# Which of the crystals that contain magnesium has the minimum direct gap I was after

I searched 12 crystals that contain magnesium for a minimum direct gap of 1.91 eV, with a tolerance of 0.10 eV, calculating one candidate at a time with WC in FLEUR. Before these calculations, the geometries had already been relaxed with r2SCAN.

Here are the candidates with their known mean atomic mass:

| candidate | mean atomic mass (u) |
|---|---|
| MgZnPI (Pmm2) | 61.9 |
| Mg2ZrTiO6 (P4/mmm) | 28.4 |
| MgHfZnSnO6 (R3) | 48.3 |
| Ba3MgNb2O9 (P-3m1) | 51.1 |
| MgCdSe2 (R-3m) | 73.7 |
| MgCdSe2 (P-3m1) | 73.7 |
| Li2MgSnS4 (Pc) | 35.6 |
| Mg2Cd2Te3Se (Cm) | 91.9 |
| MgH2 (Pa-3) | 8.8 |
| MgH2 (Pbcn) | 8.8 |
| Ba2MgWO6 (Fm-3m) | 57.9 |
| MgZnSe2 (R3m) | 61.9 |

Earlier results for crystals that contain magnesium suggest that the minimum direct gap is mostly smaller when the mean atomic mass is higher. That guided my choice. I started with Ba3MgNb2O9, which gives 3.04 eV. This is too high, so a crystal with a higher mean atomic mass is next: MgCdSe2 (R-3m), with 73.7 u. It gives 0.75 eV. That is too low. The next candidate has a lower mean atomic mass. It is Ba2MgWO6, at 57.9 u, and it gives 2.94 eV. Since the value is too high, the next choice is MgZnPI, whose mean atomic mass is higher at 61.9 u. The result is 1.95 eV. That matches 1.91 eV, so this is the crystal I was after, found in four runs.